Search of crystals of three elements for a wanted formation energy

To find a crystal among 11 crystals of three elements with a formation energy of -3.171 eV/atom (within 0.100 eV/atom), I calculated candidates one at a time using LDA in SIESTA. Already known for every crystal is the mean atomic mass, given in the table below.

```json
[
  {"candidate": "IrRuO4", "structure": "Cmmm", "mean atomic mass (u)": 59.5},
  {"candidate": "TiAlRu2", "structure": "Heusler", "mean atomic mass (u)": 69.2},
  {"candidate": "YAl5N6", "structure": "P-3m1", "mean atomic mass (u)": 25.7},
  {"candidate": "HfSiO4", "structure": "Ima2", "mean atomic mass (u)": 45.1},
  {"candidate": "ZrSi4Ge5", "structure": "R3m", "mean atomic mass (u)": 56.7},
  {"candidate": "MgSiO3", "structure": "Pbcn", "mean atomic mass (u)": 20.1},
  {"candidate": "Al2CoCu", "structure": "Cmme", "mean atomic mass (u)": 44.1},
  {"candidate": "MgPbSe2", "structure": "R-3m", "mean atomic mass (u)": 97.4},
  {"candidate": "Cd5HgTe6", "structure": "P3m1", "mean atomic mass (u)": 127.4},
  {"candidate": "Al3SbN2", "structure": "P3m1", "mean atomic mass (u)": 38.5},
  {"candidate": "CaMoO4", "structure": "I4_1/a", "mean atomic mass (u)": 33.3}
]
```

For crystals of three elements, earlier results suggest that a higher mean atomic mass usually comes with a higher formation energy, so the choice follows that trend. I began with ZrSi4Ge5 and got a formation energy of 0.137 eV/atom. That is too high, so a crystal with a lower mean atomic mass comes next: MgSiO3, whose mean atomic mass is 20.1 u. It gives -3.171 eV/atom. With that, the search is over, since this crystal meets the target within tolerance.